Which of the crystals that contain lanthanum meets a target density of states near the Fermi level?

Using SIESTA at the PBE level, we calculate the density of states near the Fermi level of 15 crystals that contain lanthanum one at a time until a value of 0.29 states/eV per atom, within 0.04 states/eV per atom, is found.

The volume per atom of each candidate, known from earlier calculations, is listed below.

| candidate | structure | volume per atom (Å³) |
|---|---|---|
| La2NiSi6 | Amm2 | 19.779 |
| BaLaBi | I4/mmm | 40.468 |
| CaLa | P4/mmm | 39.276 |
| Sr2LaTaAs4 | C2/m | 26.830 |
| LaPtSb | P-6m2 | 26.092 |
| NaLaZn2Ag2 | Cm | 22.548 |
| LaCu2Si2 | I4/mmm | 17.246 |
| LaZrHf2 | Pmm2 | 25.533 |
| LaNi2Sn2 | I4/mmm | 21.342 |
| La2AgAu4Sn | R-3m | 23.006 |
| BaLaMn2Sb4 | I4mm | 28.625 |
| LaRu2Ge2 | I4/mmm | 19.267 |
| LaTaCd2N4 | I-4m2 | 14.503 |
| La2ZnPtGe2 | P-6m2 | 23.692 |
| LaZrGa2Pb2 | Amm2 | 26.106 |

For crystals that contain lanthanum, earlier data suggest that the density of states near the Fermi level is mostly higher where the volume per atom is larger, which is used to direct the search.

The initial calculation, for La2ZnPtGe2, returns a density of states near the Fermi level of 0.60 states/eV per atom.

Since the result lies above the target, the next candidate should have a smaller volume per atom. The choice is LaCu2Si2 (17.246 Å³), giving 0.28 states/eV per atom.

This crystal therefore meets the criterion of 0.29 states/eV per atom, and the search concludes after two runs.